Among 10 films with (110) faces, the target is an electron affinity of 1.82 eV to within 0.10 eV. Calculations use vdW-DF-cx in SIESTA and treat one candidate at a time. Lattice parameters and atomic positions were fixed at the values from a PBE relaxation.

The table below lists the band gap of every candidate, taken from earlier calculations.

```
candidate     crystal structure                     film  band gap (eV)
HfGeTe4(110)             Cmc2_1                    7.7 Å           0.45
B3AsP2(110)                   –  10 Å, As at the surface           0.63
Li2Te(110)         antifluorite                   11.5 Å           2.97
Y2Si2O7(110)               C2/m                   10.8 Å           4.33
SiGeO4(110)              C222_1                   15.2 Å           4.05
AgPS3(110)                 C2/m                   22.6 Å           1.39
BP(110)                       –   10 Å, P at the surface           0.52
Na2HgO2(110)             I4/mmm                    9.8 Å           1.87
B3P2N(110)                    –   10 Å, N at the surface           0.73
Al2O3(110)                 C2/m                   11.4 Å           3.18
```

The search draws on a trend seen earlier for films with (110) faces: a larger band gap mostly comes with a smaller electron affinity.

Candidate 1, SiGeO4(110), yields 4.18 eV. The result exceeds the target. Moving to a larger band gap, we take Y2Si2O7(110) (4.33 eV), which gives 1.87 eV. The search therefore ends: this is the crystal sought.